# Looking through crystals of space group P3m1 for a given maximum zone-centre phonon frequency without LO shift

Among 9 crystals of space group P3m1, which one reaches a maximum zone-centre phonon frequency without LO shift of 956.74 cm⁻¹, to within 20.00 cm⁻¹? Candidates are calculated one by one with PET-OMat-S in UPET 0.3.1. Earlier calculations already give the mean nearest-neighbour distance for every candidate. These values are collected in the following table.

```
candidate,mean nearest-neighbour distance (Å)
Si4SnPbC4,2.012
MnCdSe2,2.584
Zn2BeSeS2,2.289
Ga3AlN4,1.941
BeCd5Te4Se2,2.686
ZrNb2CN2,2.243
InB2As2P,2.145
SiGe2,2.435
Si2SnC5,1.741
```

Earlier results for crystals of space group P3m1 show that those with a larger mean nearest-neighbour distance mostly have a lower maximum zone-centre phonon frequency without LO shift. This guides the choice of the next candidate.

Starting with InB2As2P, the maximum zone-centre phonon frequency without LO shift is 740.96 cm⁻¹. The value falls short, so I move to Ga3AlN4, where the mean nearest-neighbour distance is smaller (1.941 Å). It gives 746.66 cm⁻¹. Too low, so I pick Si2SnC5, whose mean nearest-neighbour distance is smaller at 1.741 Å. Its result is 965.96 cm⁻¹. This is the crystal that was looked for, so the search ends here.